### Target density of states near the Fermi level for Fe3Ni2 (C2/m): search over share of Fe replaced by Mo

This search targets a density of states near the Fermi level of 0.865 states/eV per atom, within 0.020 states/eV per atom, for Fe3Ni2 (C2/m), varying the share of Fe replaced by Mo. All runs use PBE in VASP 6.6.1. Calculations are available only at the following settings: 0, 33.3, 66.7 and 100 %.

The search starts at 33.3 %, with a result of 1.040 states/eV per atom.

Being too high, and with the direction not yet known from one run, the result calls for a second run at 66.7 %. This gives 0.870 states/eV per atom. The deviation from the target is within the tolerance. The search therefore ends.